For TaNbAs2 (Imm2), which biaxial strain in the (100) plane gives a density of 10.018 g/cm³ within 0.010 g/cm³? Calculations with PBEsol in VASP answer this. We can run at 0, +0.8, +1.6 and +2.4 % and at no other setting.

At 0 %, the first calculation gives 10.275 g/cm³.

It is known that stretching a crystal usually lowers its density. The value is too high, so +1.6 % is the next setting. It gives 10.100 g/cm³.

By a straight line through the last two results, the target lies at about +2.35 %. Closest setting: +2.4 %. It gives 10.020 g/cm³.

The result is close enough to 10.018 g/cm³. The search ends here, after three runs.